Identifying a crystal with a prescribed band gap among crystals that contain antimony

The goal was to identify which of 11 crystals that contain antimony has a band gap of 2.4 eV to within 0.1 eV. For this purpose, the band gap was calculated with vdW-DF-cx in VASP 6.6.1, one candidate after another. The crystal structures used in these calculations had been relaxed beforehand with r2SCAN.

Each candidate's mean atomic mass was known beforehand and is given in the table below.

```
candidate  structure  mean atomic mass (u)
Al3Ga2Sb5        R3m                    83
AlBSbN          P3m1                    43
Li3SbO4        P-43n                    26
Li2BiSbS4       Pmma                    59
Ag3SbO4        P-43n                    64
Ge2Sb2S5          Cm                    61
K3SbO4         P-43n                    38
Au3SbO4        P-43n                    97
Na3SbO4        P-43n                    32
TaSbO5          I4mm                    55
Ge2BiSbS5         Cm                    71
```

Earlier results for crystals that contain antimony link a higher mean atomic mass to a smaller band gap in most cases, and this tendency served as a guide in choosing among them.

1. We began with Ge2Sb2S5, for which the calculation yields 0.2 eV.
2. As the value lies below the target, the search continued with Li3SbO4, which has a lower mean atomic mass of 26 u and gives 2.4 eV.

This candidate is accordingly the crystal in question, which brought the search to an end.